We calculate the static permittivity of Y2ScInN4 (C2/m) with PBE in Quantum ESPRESSO 7.5 at several values of the biaxial strain in the (100) plane, and stop when it reaches 74.0 within 1.0. We restrict the search to -1, 0, +1 and +2 %, since the setup allows runs at these settings only.

The first run, at 0 %, gives 55.8. We are below the target, but one result cannot show the direction. A second run at +1 % gives 62.8.

The last two runs define a straight line that meets the target at roughly +2.6 %. We take +2 %, the nearest available setting, and obtain 73.8. The value is close enough to 74.0, so no further runs follow.